Goal: find the biaxial strain in the (001) plane at which PtSn2Se3S3 (Cm) has a volume per atom of 23.84 Å³, within 0.01 Å³. We use optB88-vdW calculations in CP2K. The data set covers 0, +0.8, +1.6 and +2.4 % and no other settings.

The search begins at 0 %, with a result of 23.74 Å³. Because stretching a crystal usually gives it more volume, a value that is too low calls for a move to +0.8 %. The run with +0.8 % gives 23.83 Å³. This is within the tolerance. The search ends here.